Among 10 films that contain copper, one with a work function of 4.16 eV, within 0.04 eV, was sought. Candidates were calculated one after another with r2SCAN, using VASP 6.6.1. Below, each candidate is listed with its mean nearest-neighbour distance, taken from earlier calculations.

```
candidate,crystal structure,film,mean nearest-neighbour distance (Å)
Cu3Sn(100),Pmmn,8.5 Å,2.60
CuAu3(111),Cu3Au type,11.5 Å,2.78
Cu2GeSe3(100),Imm2,7.9 Å,2.35
CuAsS(010),Pnma,7.5 Å,2.24
Al2Cu(111),antifluorite,6.6 Å,2.44
Al3Cu(111),Cu3Au type,6.7 Å,2.68
CuP2(001),P2_1/c,3.4 Å,2.16
ZrCuSiAs(100),P4/nmm,7.3 Å,2.49
Ti2AlCu(110),Pmmm,6.9 Å,2.66
TiNbCu2(110),P4mm,4.4 Å,2.55
```

For films that contain copper, earlier results indicated that the work function was mostly smaller where the mean nearest-neighbour distance was larger. This rule guided the search.

For the first candidate, CuP2(001), the result was 5.38 eV. Since the value exceeded the target, the next candidate was Al3Cu(111), with a larger mean nearest-neighbour distance of 2.68 Å. Its result was 4.14 eV. With this result the crystal sought was found, and no further candidates were calculated.